The question here is at which pressure the lattice parameter b of In3Ni2Au (Cccm) reaches 9.264 Å, within 0.008 Å, and calculations with PBEsol in VASP are used to answer it. Only the settings 0, 2.5, 5 and 7.5 GPa are open to calculation, which means that the value in question has to be located within this fixed set.

The search opens with a run at 5 GPa, which gives 9.317 Å.

It is known that pressure usually shortens the lattice parameters. With the current value too high, this fixes the side on which the search must continue, and the run with 7.5 GPa returned 9.267 Å.

The result falls within the tolerance of the target, and the search is complete after two runs.